## The formation energy of crystals that contain gallium and the search for a target value

This section describes a search among 10 crystals that contain gallium for a formation energy of −1.434 eV/atom, allowing 0.080 eV/atom. Candidates are calculated one at a time with PBEsol in VASP 6.6.1.

As a starting point, earlier calculations supply the volume per atom of each candidate, summarised below.

| candidate | volume per atom (Å³) |
|---|---|
| YSc2GaN4 (Cmmm) | 11.566 |
| GaBPN (Pmc2_1) | 11.704 |
| MgZnGaCuS4 (I-4) | 19.532 |
| Ga3As2P (I-4m2) | 21.798 |
| Ga2SiS (I-42d) | 21.297 |
| Ga3InAs3P (Amm2) | 23.350 |
| Al2Ga6As7P (P3m1) | 22.424 |
| AlGa2F9 (P-3m1) | 12.894 |
| NbGaO4 (P2_1/c) | 9.906 |
| GaAg2BiO4 (P-3m1) | 14.582 |

To guide the choice, we rely on earlier results for crystals that contain gallium: in these, a larger volume per atom is mostly found together with a higher formation energy.

1. The first candidate is MgZnGaCuS4. Its formation energy is −0.852 eV/atom.
2. The result lies above the target, and we therefore turn to a crystal with a smaller volume per atom: GaAg2BiO4, whose volume per atom is 14.582 Å³. It gives −0.904 eV/atom.
3. We are above the target, so a crystal with a smaller volume per atom comes next. For YSc2GaN4, with 11.566 Å³, the value is −1.477 eV/atom.

This value lies within the tolerance of the target, so this crystal is the one we were looking for.